# Finding the strain along [001] under uniaxial stress that gives ScInN2 (P4/mmm) the wanted transverse strain

Using optB88-vdW in SIESTA, I vary the strain along [001] under uniaxial stress until the transverse strain of ScInN2 (P4/mmm) is −0.401 % to within 0.040 %. I can only run the calculations at -1.5, -0.75, +0.75 and +1.5 %.

I started at −1.5 % and got 0.409 %. So far the result is too high. I know that a crystal that is stretched in one direction usually shrinks across it, so the next setting to try was +0.75 %. It gave −0.202 %. Drawing a straight line through the last two points puts the target near +1.48 %. At +1.5 %, the nearest available, the result is −0.403 %. That matches −0.401 % within tolerance. Done.